Which of 11 crystals that contain aluminium comes to a band gap of 1.590 eV, within 0.100 eV, is found by calculating the candidates one after another with RPBE in GPAW 26.7.0. The crystal structures used here had been relaxed beforehand with a different method, PBE.

The mean atomic mass needs no new calculation, since it is known for every candidate. Here it is.

| candidate | mean atomic mass (u) |
|---|---|
| Sc5AlN6 (P31m) | 27.98 |
| AlNi2As (Pmn2_1) | 54.82 |
| Al2SbP (P-4m2) | 51.67 |
| Hf2Al (I4/mcm) | 127.99 |
| ZnAl2Ga2CdO8 (C2/m) | 35.66 |
| BaZrAl4Ge4 (P2/m) | 62.70 |
| AlGaIn2O6 (Cm) | 42.23 |
| AlAs (zinc blende) | 50.95 |
| ScAlN2 (Pna2_1) | 24.99 |
| ZrAl2PbO6 (R32) | 44.84 |
| Sc3Al3Ga2N8 (P3m1) | 29.21 |

In earlier results for crystals that contain aluminium, the mean atomic mass and the band gap have mostly moved in opposite directions, so that a higher mean atomic mass meant a smaller band gap. The search follows this trend. For ZnAl2Ga2CdO8, tried first, the band gap is 1.706 eV. To bring the value down toward the target, we take AlGaIn2O6, with a higher mean atomic mass of 42.23 u. Its result is 1.661 eV. This result is within the tolerance, and so this crystal is the answer to the search.